**Matching a wanted formation energy within crystals of space group C2/m**

The task is to find a formation energy of -1.0460 eV/atom, within 0.0700 eV/atom, among 10 crystals of space group C2/m. Candidates are calculated one at a time using r2SCAN in GPAW.

Earlier calculations give the mean nearest-neighbour distance of each candidate:

```
candidate   mean nearest-neighbour distance (Å)
W2MoSi4Ge2                                2.598
ZrTi6N7                                   2.104
Al4CuRh                                   2.618
Ge3SnSe4                                  2.749
W6C5                                      2.144
BiSbTe4                                   3.095
HfTiPt2S8                                 2.426
AlGaS3                                    2.302
HfSi3O8                                   1.811
W3MoSi6Ge2                                2.606
```

Among crystals of space group C2/m, a larger mean nearest-neighbour distance has mostly gone with a higher formation energy in earlier results, and the search uses this as a guide. We begin with HfSi3O8, which gives -2.9018 eV/atom. Since the value is below the target, we turn to W2MoSi4Ge2, with a larger mean nearest-neighbour distance of 2.598 Å. It returns -0.2113 eV/atom. A straight line through the last two results puts the target at a mean nearest-neighbour distance of about 2.354 Å. Of the remaining candidates, AlGaS3 comes nearest (2.302 Å), and it gives -1.0136 eV/atom. The result is close enough to -1.0460 eV/atom, and this crystal completes the search.